To answer at which biaxial strain in its plane the ionisation energy of InSe (single layer) reaches 6.262 eV within 0.004 eV, runs with r2SCAN+D4 in VASP 6.6.1 are carried out. Only the settings -0.5, 0, +0.5 and +1 % were available for the runs.

Starting at +1 %, the calculation gives 6.175 eV. Because the opening run already used the outermost setting and came out too low, the search could move in one direction only. The next run used +0.5 %, with the result 6.204 eV. From a straight line through the last two points, about -0.50 % should reach the target. Running at the nearest setting, -0.5 %, gives 6.264 eV. This is within the tolerance, so the search ends here.